Question: at which biaxial strain in the (110) plane does the volume per atom of LiCl (rock salt) reach 15.97 Å³, within 0.05 Å³? Calculations with PBEsol in Quantum ESPRESSO answer it. The calculations can be done at -2, -1, 0, +1 and +2 % and at no other setting.

At 0 %, the first run gives 16.23 Å³.

Because stretching a crystal usually gives it more volume and the current value is too high, the next setting to try is -2 %. This yields 15.77 Å³.

By a linear estimate the target lies near -1.1 %. The nearest setting available is -1 %. Result: 16.00 Å³.

The result is close enough to the target 15.97 Å³. No further run is needed.